My aim in this section is to find the biaxial strain in the (110) plane at which TiRe2Mo (Heusler) attains a volume per atom of 14.777 Å³, to within 0.040 Å³. The calculations were done with PBE, using the unnamed plane-wave code. The available data are limited to the settings -3, -2, -1 and 0 %.

A first calculation at -3 % yields 14.707 Å³. The search has so far produced a value that is too low. As stretching a crystal usually gives it more volume, the setting to try next is -1 %. Its result is 15.067 Å³. The target thus lies between the results at -3 % and -1 %, so I tried -2 %, which lies between them. It gives 14.887 Å³. Since the results for -3 % and -2 % enclose the target of 14.777 Å³ and no setting lies between these two, the search cannot go further, although neither result is within the tolerance. A linear estimate puts the target at about -2.6 %. The best available setting is -3 %, with 14.707 Å³.

All of the runs discussed so far appear in the table that follows, in the order in which I performed them.

| strain (%) | volume per atom (Å³) |
|---|---|
| -3 | 14.707 |
| -1 | 15.067 |
| -2 | 14.887 |